This section seeks the biaxial strain in the (100) plane at which InTlTe2 (I4/mcm) attains a minimum direct gap of 0.538 eV, to within 0.005 eV, using LDA as implemented in GPAW 26.7.0. The geometries were not relaxed anew here, but taken from an earlier relaxation with r2SCAN. Calculations are available only at -3, -2, -1 and 0 %, so the answer can be given only in terms of these settings.

At −2 %, the initial run produces 0.510 eV. With the value too low and only one point available, it is unclear which way the setting should move, so a further run is made at 0 %, where the result is 0.587 eV. Drawing a straight line through the two most recent runs places the target at roughly −1.3 %, so the next run is made at the nearest available setting, −1 %, and gives 0.541 eV. The result is thus within the tolerance, which concludes the search after three runs.